## Protocol: the pressure needed for a target volume per atom of CaMg2Sb2 (P-3m1)

I want to find the pressure at which CaMg2Sb2 (P-3m1) has a volume per atom of 25.9 Å³, within 0.1 Å³. For this, I run PET-OMAD-S calculations in UPET 0.3.1. The protocol allows runs at 0, 1, 2 and 3 GPa and at no other settings.

The first run, at 0 GPa, gives 27.7 Å³.

The result so far is too high. Since pressure lowers the volume per atom, I move to 1 GPa, which gives 27.0 Å³.

Drawing a straight line through the last two runs puts the target at roughly 2.6 GPa. I take 3 GPa, the nearest available, and get 25.9 Å³.

This is within the tolerance, so I stop here.